The task is to find the pressure at which Ca2TiSnO6 (Pmm2) has a volume per atom of 11.87 Å³. A result within 0.06 Å³ counts. We use PBEsol in VASP 6.6.1. The available settings are 0, 4, 8 and 16 GPa. No values in between can be computed here.

First try: 0 GPa. This gives 12.54 Å³. We are too high at the moment. Recall that pressure lowers the volume per atom. This points us to 4 GPa, which gives 12.17 Å³. Draw a straight line through the last two runs. It reaches the target at about 7.2 GPa. The nearest available setting is 8 GPa. It gives 11.86 Å³. That is within the tolerance, so the search ends.